To find the share of In replaced by Ga at which In4AsP3 (Amm2) has a lattice parameter c of 11.90 Å within 0.04 Å, runs at several settings are calculated with PBE in VASP 6.6.1. Calculations are available only at 0, 25, 50, 75 and 100 %.

The search begins at 0 %, which gives 12.02 Å.

The search began at the end of the range of settings, where the result came out too high. This leaves settings on one side only. With 25 % the calculation gives 11.82 Å.

Neither 0 % nor 25 % gives a result within the tolerance, even though they are neighbours and the target of 11.90 Å lies between their results. The closer one is 25 %, at 11.82 Å. A straight-line estimate puts the target at about 15 %.